Finding the biaxial strain in the (001) plane at which SiO2 (rutile) reaches a target minimum direct gap

Goal: find the biaxial strain in the (001) plane that gives SiO2 (rutile) a minimum direct gap of 5.502 eV, to within 0.020 eV. Method: LDA in SIESTA. The available settings are 0, +0.8, +1.6 and +2.4 %. No other values can be run.

First run: 0 %. Result: 5.637 eV. The first run used the setting at one end of the range, and its value came out too high. Only settings on one side remain, so +1.6 % is next. It gives 5.351 eV. From the last two runs, a linear estimate gives about +0.76 %. The closest setting we can use is +0.8 %. This gives 5.491 eV. Close enough. The search stops after three runs.

All runs so far are collected in the table below, in order.

```
strain (%)  minimum direct gap (eV)
0                             5.637
1.6                           5.351
0.8                           5.491
```